## Density screening across crystals of space group I-4m2

The task is to find which of 13 crystals of space group I-4m2 has a density of 3.15 g/cm³, within 0.20 g/cm³. Single-candidate runs with PBE in the unnamed plane-wave code are used.

Each candidate is listed with its mean atomic mass, which is already known.

```
candidate  mean atomic mass (u)
Al5P2                     28.12
BN                        12.41
Nb8H                      82.70
Be3S5                     23.42
Cd3Hg2Te5                137.64
ZnCd2Te3                 112.17
Mo3H                      72.21
BAs                       42.87
BP                        20.89
C                         12.01
BaPtPbSe3                129.42
KGe3                      64.25
GaBiTe2Se                122.57
```

Earlier results for crystals of space group I-4m2 show that those with a higher mean atomic mass mostly have a higher density. This guides the choice of candidates.

BaPtPbSe3 is taken first. Result: 6.58 g/cm³.

Above target, so the next choice is KGe3, with a lower mean atomic mass of 64.25 u. It yields 4.00 g/cm³.

From the last two results, a linear estimate places the target at a mean atomic mass of about 42.78 u. The candidate nearest to this is BAs, with a mean atomic mass of 42.87 u. It gives 5.12 g/cm³.

With BAs, the result moved away from the target instead of toward it. The mean atomic mass alone does not decide, and the search is continued. Since the result exceeds the target, the search turns to BN, whose mean atomic mass is lower, at 12.41 u. Its result is 3.46 g/cm³.

This is too high, so a crystal with a lower mean atomic mass is next: C, with a mean atomic mass of 12.01 u. It gives 3.07 g/cm³.

This is within the tolerance of the target, so this crystal is the one sought.